The question for this part of the work was at what thickness of a film with (100) faces the surface energy of MgZn4S5 (I-4) comes to 0.775 J/m², within 0.010 J/m². We answered it with PBEsol calculations in VASP 6.6.1. Our runs are restricted to 4.3, 8.6, 12.8 and 17.1 Å, which means any answer must come from among these points.

At 8.6 Å, the first calculation returned 0.982 J/m².

Since the value was above the target and one run alone gave no indication of direction, we tried 17.1 Å next and obtained 0.984 J/m².

The value moved away from the target, so we went back past the earlier setting to 4.3 Å and obtained 0.778 J/m².

Since this is within the tolerance, the search was complete.